Among 10 crystals that contain gallium, we look for a band gap of 2.165 eV, within 0.200 eV. Calculations with GLLB-SC in GPAW test the candidates one after another. Before these calculations, the crystal structures had been relaxed with another method, r2SCAN.

Each candidate comes with a known mean atomic mass:

\begin{tabular}{lrr}
\hline
candidate & structure & mean atomic mass (u) \\
\hline
Sr2GaSbO6 & Fm-3m & 46 \\
GaAlN2 & Pca2\_1 & 31 \\
Ga2HgTe4 & I-4 & 121 \\
AlGaSbAs & P3m1 & 73 \\
AlGa3As2P2 & Cm & 56 \\
GaBO3 & R-3c & 26 \\
ScAl2GaO6 & P-3m1 & 26 \\
Zn2GaIn3O8 & R-3m & 48 \\
GaAlN2 & P-4m2 & 31 \\
Al5GaSb6 & Cm & 78 \\
\hline
\end{tabular}

We can use a trend here. Earlier results for crystals that contain gallium show that the band gap is mostly smaller where the mean atomic mass is higher. This points to the next candidate.

For GaBO3, the first candidate, the calculation gives 6.752 eV. That is too high. So a crystal with a higher mean atomic mass comes next: Al5GaSb6, whose mean atomic mass is 78 u. It gives 1.488 eV. The linear estimate is a mean atomic mass of about 71 u. Nearest among the rest is AlGaSbAs, with 73 u. Its result is 0.963 eV. The result for AlGaSbAs moved away from the target. The rule of thumb failed here. Mean atomic mass is not all that counts. The search goes on. Since the value is too low, we choose Zn2GaIn3O8, with a lower mean atomic mass of 48 u, and obtain 3.253 eV. Draw a straight line through the last two results. It reaches the target near a mean atomic mass of 60 u. The closest remaining candidate is AlGa3As2P2 (56 u), which gives 2.061 eV. This is within the tolerance. It is the crystal we were looking for.